At which pressure does the isotopically pure lattice thermal conductivity at 300 K of LiBC (P6_3/mmc) come to 104.72 W/(m K), within 1.00 W/(m K)? This is determined with PBEsol in VASP 6.6.1. The accessible settings are limited to 0, 3, 6 and 12 GPa.

Starting at 0 GPa, the result is 100.31 W/(m K).

With the first run at an end of the range and its value too low, the remaining candidates all lie on one side. 3 GPa comes next and yields 107.12 W/(m K).

Neither 0 GPa nor 3 GPa, which are neighbours among the available settings, gives a result within tolerance, although the target 104.72 W/(m K) lies between their results. Of the two, 3 GPa is closer, with 107.12 W/(m K). A linear estimate places the target at about 1.9 GPa.